Which of 10 crystals of space group P-4m2 has a band gap of 0.30 eV, to within 0.07 eV? The band gap is calculated for one candidate after another with WC in Quantum ESPRESSO. Earlier calculations already provide formation energy for all candidates, summarised in this table.

| candidate | formation energy (eV/atom) |
|---|---|
| ScNbO4 | -3.038 |
| LaNbO4 | -2.883 |
| B2PN | -0.369 |
| B2AsN | 0.030 |
| TiAlSb2 | 0.127 |
| LuNbO4 | -3.112 |
| NbAlO4 | -2.712 |
| Cd2TeSe | -0.442 |
| TiAlN2 | -1.313 |
| B2SbN | 0.569 |

For crystals of space group P-4m2, earlier results indicate that band gap mostly falls where formation energy is higher. The search uses this to pick candidates.

A first calculation on B2AsN yields 0.00 eV.

Since the result is too low, Cd2TeSe is chosen next for its lower formation energy of -0.442 eV/atom, and it gives 0.34 eV.

Here the result is within the tolerance around the target 0.30 eV, so this is the crystal sought.